We look for a crystal with an effective hole mass of 0.21 mₑ, give or take 0.03 mₑ, among 12 crystals of space group R3m. Each candidate is calculated in turn with LDA in CP2K 2026.2. All structures used here were first relaxed with r2SCAN. From earlier calculations, the band gap of each candidate is already known. The values are listed below.

```
candidate    band gap (eV)
Zn5Te2Se3            0.356
Mg2Cd3Te5            0.924
Zn3AlInO6            0.550
ZrSi3GeSnN8          0.991
Sc5B2N7              1.733
Al7Sb3As4            0.466
ZrTiPb2O6            2.587
ScB4N5               1.253
Ga5B2N7              2.489
Al5B2N7              2.993
Al4Cd2S7O            0.765
Zn2Cd2HgS5           0.406
```

Among crystals of space group R3m, a larger band gap mostly goes with a larger effective hole mass, according to earlier results. This guided which candidate to try next.

We start with Al4Cd2S7O, which gives 0.77 mₑ. The result is above the target. We therefore pick Zn5Te2Se3, whose band gap is smaller at 0.356 eV, and obtain 0.16 mₑ. The next candidate is chosen with a straight line through the last two results, which meets the target at a band gap of about 0.390 eV. This is closest to Zn2Cd2HgS5 (0.406 eV), which gives 0.22 mₑ. This crystal is the one the search was after. Finding it took three runs in total.